Question: which biaxial strain in the (001) plane brings the density of In4TeSe2S (Fmm2) to 6.422 g/cm³, within 0.020 g/cm³? Method: LDA in VASP. The choice of setting is limited to -4.5, -3, -1.5 and 0 %.

The first run, at 0 %, gives 6.188 g/cm³.

The last result was too low. The choice of the next setting follows from the fact that stretching a crystal usually lowers its density. That setting is -3 %. It yields 6.423 g/cm³.

This is within the tolerance of the target. The search ends.

Interpolating between runs gives about -2.99 % for exactly 6.422 g/cm³.